Reaching a set volume per atom in VSnSe2S2 (P3m1) by changing the biaxial strain in the (0001) plane

Target: a volume per atom of 21.4 Å³ for VSnSe2S2 (P3m1), with a tolerance of 0.1 Å³. We vary the biaxial strain in the (0001) plane and calculate each case with PBE+D3(BJ) in VASP. The settings we can actually compute are -1, 0, +1 and +2 %, and no others.

We start at +1 % and get 21.6 Å³. The current value is too high, and stretching a crystal usually gives it more volume. So the next run uses 0 %. The result is 21.4 Å³. That is within the tolerance, so the search stops here.